This search varies the thickness of a film with (110) faces for CdS (zinc blende). The target is a mean nearest-neighbour distance of 2.472 Å, give or take 0.001 Å. The calculations use LDA in SIESTA 5.4.2. We can run at 6.2, 10.3, 14.4 and 18.5 Å. No other settings are possible.

At 10.3 Å, the first run yields 2.466 Å.
The value is below the target. The direction is not yet known, so a second run follows at 6.2 Å. It gives 2.459 Å.
That step was in the wrong direction. A run on the other side, at 18.5 Å, gives 2.477 Å.
Since the target falls between the results at 10.3 Å and 18.5 Å, 14.4 Å comes next. There the value is 2.472 Å.
The tolerance is met, so the search ends. It took four runs in total.

The table gives each run in the sequence in which it was done.

```
thickness (Å),mean nearest-neighbour distance (Å)
10.3,2.466
6.2,2.459
18.5,2.477
14.4,2.472
```